At which biaxial strain in the (0001) plane does the band gap of ScGaIn2O6 (R3) reach 2.28 eV, within 0.02 eV? I answer this with PBE calculations in Quantum ESPRESSO. Runs are possible at -2, -1, 0, +1 and +2 %, and at no settings outside this list.

My first run is at 0 % and gives 2.19 eV.

The value is below the target. With a single run I cannot tell which direction raises it, so I try +2 % next and get 1.96 eV.

Drawing a straight line through the last two points, I expect the target at about -0.8 %. The run at -1 %, the nearest setting, gives 2.28 eV.

With that, the target is met and no further runs are needed.

For reference, here are all the runs from this workflow in the order in which they were carried out.

| strain (%) | band gap (eV) |
|---|---|
| 0 | 2.19 |
| 2 | 1.96 |
| -1 | 2.28 |